### Which of the crystals that contain sulfur has the wanted mean nearest-neighbour distance

Question: which of 12 crystals that contain sulfur has a mean nearest-neighbour distance of 2.694 Å, within 0.020 Å? The mean nearest-neighbour distance is calculated with r2SCAN+rVV10 in VASP, one candidate at a time.

Already known for every candidate is its mean atomic mass:

| candidate | mean atomic mass (u) |
|---|---|
| ScGaS3 (P3m1) | 42 |
| W2Mo2Se7S (P3m1) | 95 |
| Cd4Te3S (Cm) | 108 |
| Sb2S3 (R-3m) | 68 |
| Pb2SeS (P4/nmm) | 131 |
| InGe2SbS5 (R3m) | 60 |
| Al2SeS (P-6m2) | 41 |
| BiAsTe2S (R3m) | 114 |
| TaTeS (R3m) | 114 |
| HfSeS (P3m1) | 97 |
| NbPtSe2S2 (C2/m) | 85 |
| PtS2 (P6_3mc) | 86 |

Earlier results for crystals that contain sulfur show that those with a higher mean atomic mass mostly have a larger mean nearest-neighbour distance. This guides the choice. BiAsTe2S is calculated first and gives 2.882 Å. The result is above the target. A lower mean atomic mass is needed, so PtS2 (86 u) comes next and gives 2.388 Å. Drawing a straight line through the last two results gives a mean atomic mass of about 103 u. The closest remaining crystal is Cd4Te3S, at 108 u, with 2.685 Å. This matches the target of 2.694 Å, so this crystal is the one sought. The search ends after three runs.